At which pressure does the lattice parameter c of TiOF2 (P4/mmm) reach 3.6212 Å, within 0.0020 Å? Calculations with LDA in VASP 6.6.1 should answer this. Keep in mind that runs are restricted to 0, 1.5, 3, 4.5 and 6 GPa.

At 1.5 GPa, the result is 3.6367 Å.

We are too high at the moment. Since pressure usually shortens the lattice parameters, 4.5 GPa is the sensible next step. It comes out at 3.6213 Å. That matches 3.6212 Å within the tolerance, so no more runs are needed.